Tuning the density of W5Si9Ge (Fmm2) by varying the biaxial strain in the (001) plane

The task is to find the biaxial strain in the (001) plane that gives W5Si9Ge (Fmm2) a density of 10.079 g/cm³ within 0.020 g/cm³. Each run is a MACE-MPA-0 calculation in MACE. Runs are restricted to the following settings: -3, -2, -1 and 0 %.

The first run, at -3 %, gives 10.560 g/cm³. So far the value is too high. The next setting follows from the fact that stretching a crystal usually lowers its density, which points to -1 %. Its result is 10.236 g/cm³.

The straight line through the two most recent points crosses the target at about 0.0 %. Running at 0 %, the nearest option, gives 10.082 g/cm³. The value is acceptably close to 10.079 g/cm³, so no further runs are needed.